The goal: among 11 crystals of two elements, find a linear thermal expansion coefficient at 300 K of 5.71 ×10⁻⁶/K. Within 0.40 ×10⁻⁶/K is fine. The linear thermal expansion coefficient at 300 K comes from PBEsol, run in VASP 6.6.1, candidate by candidate. Earlier calculations gave the Debye temperature for every candidate. The table lists them.

| candidate | structure | elastic Debye temperature (K) |
|---|---|---|
| VW | Fd-3m | 320.34 |
| Cr3Sn | Pm-3n | 472.77 |
| SiSe2 | Cc | 209.37 |
| PdIr3 | Cu3Au type | 387.78 |
| ScAg4 | I4/m | 282.85 |
| GeO2 | I4_1/amd | 610.07 |
| CsCl | CsCl type | 166.36 |
| VW3 | Fm-3m | 374.95 |
| Mo3Si | Pm-3n | 538.09 |
| TaNb3 | Fm-3m | 259.96 |
| WMo | Cmmm | 409.65 |

Earlier results for crystals of two elements show a pattern. Those with a higher Debye temperature mostly have a smaller linear thermal expansion coefficient at 300 K. We use that to pick the next candidate.

Start with CsCl. It comes out at 49.26 ×10⁻⁶/K. Too high. So next we want a higher Debye temperature. That's GeO2, at 610.07 K. It gives 4.53 ×10⁻⁶/K. The value is too low, so we move to a lower Debye temperature. We take Mo3Si (538.09 K) and get 5.77 ×10⁻⁶/K. So this is the crystal we were looking for.